The candidates are 11 crystals that contain carbon, and the target is an elastic constant C44 of 171.2 GPa, within 7.0 GPa. Calculations with PET-MAD-S 1.6 in UPET treat them one at a time.

For each candidate, the formation energy is known from earlier calculations and appears in the following table.

| candidate | formation energy (eV/atom) |
|---|---|
| Ta3Al3C5 (P6_3/mmc) | -0.440 |
| Ge5PbC6 (P3m1) | 0.626 |
| VMoC2 (R3m) | 0.172 |
| Ti2Ta2VC5 (R-3m) | -0.847 |
| Ta2WCN2 (P-6m2) | -0.734 |
| Ca3Hf3Ge2C2 (P-4m2) | -0.349 |
| Ta5MoC6 (P-3m1) | -0.596 |
| HfNbC2 (P-6m2) | -0.789 |
| AlWCN (P3m1) | -0.331 |
| Si2Ge3Sn2C (R3m) | 0.264 |
| NbAuGeC (R3m) | 0.214 |

For crystals that contain carbon, earlier results link a higher formation energy with a lower elastic constant C44 in most cases, which indicates where to look next. AlWCN comes first and gives 54.3 GPa. With the result below the target, the search moves to a lower formation energy and takes Ti2Ta2VC5 (-0.847 eV/atom), which gives 198.8 GPa. A linear estimate from the last two results places the target near a formation energy of -0.748 eV/atom. The closest remaining candidate is Ta2WCN2 (-0.734 eV/atom), which yields 164.6 GPa. This crystal meets the target of 171.2 GPa, so the search ends after three runs.